The question is at which share of Sn replaced by Al the density of Cu3Sn (P6_3/mmc) reaches 9.21 g/cm³, within 0.09 g/cm³. Calculations with PBEsol in GPAW provide the answer. Only the settings 0, 25, 50, 75 and 100 % can be examined, as the runs are restricted to these values.

At 75 %, the initial run yields 7.95 g/cm³. The value is too low, but the direction of the required change is not yet known. A calculation at 25 % gives 8.83 g/cm³. A linear estimate based on the two most recent runs places the target near 3 %, so the next calculation is made at 0 %, the closest available setting. It yields 9.23 g/cm³. This is close enough to the target of 9.21 g/cm³, and the search ended after three runs.